# Search over biaxial strain in the (001) plane for a chosen in-plane stress of RbI (CsCl type)

This search looks for the biaxial strain in the (001) plane that brings the in-plane stress of RbI (CsCl type) to 0.3 GPa, to within 0.1 GPa, using PET-MAD-S 1.6+D3(BJ) calculations in UPET 0.3.1. Calculations can be performed at -2, -1, +1 and +2 % only.

The initial run is made at +2 % and gives 0.7 GPa. It is known that more stretching needs more tensile stress. As the value so far is too high, +1 % is the appropriate next setting. It yields 0.3 GPa. That lies within the tolerance, which ends the search.